## Search among films with (001) faces for a crystal with a prescribed ionisation energy

Calculations with GPAW at the PBE level were carried out candidate by candidate to find which of 11 films with (001) faces has an ionisation energy of 4.803 eV within 0.100 eV. Structural relaxation preceded these calculations and was done with PBEsol.

For each candidate, the table below gives the band gap obtained in earlier calculations.

| candidate | crystal structure | film | band gap (eV) |
|---|---|---|---|
| HfO2(001) | rutile | 9.6 Å | 3.94 |
| TiGe2O6(001) | C2 | 11.6 Å | 3.52 |
| TaInO4(001) | – | 8 Å, O at the surface | 2.65 |
| KCl(001) | rock salt | 15.6 Å | 4.98 |
| HfGeO4(001) | I4_1/a | 10.4 Å | 3.83 |
| ZnSiO3(001) | C2/m | 11.0 Å | 2.93 |
| PbTe(001) | rock salt | 16.1 Å | 0.78 |
| TiO2(001) | I4_1/amd | 11.9 Å | 1.44 |
| Ta2NbN5(001) | – | 10 Å, Nb at the surface | 1.22 |
| Si(001) | diamond | 20.4 Å, H-capped | 0.88 |
| BaLa2HfO6(001) | – | 9 Å, La at the surface | 2.89 |

For films with (001) faces, earlier results indicate that the ionisation energy is mostly higher where the band gap is larger. We use this to guide the choice.

1. The search starts with HfGeO4(001), which yields an ionisation energy of 7.540 eV.
2. Being too high, this led us to a candidate with a smaller band gap, namely Si(001) (0.88 eV), for which the calculation gives 4.752 eV.

This matches the target of 4.803 eV within the tolerance, so this crystal is the one in question.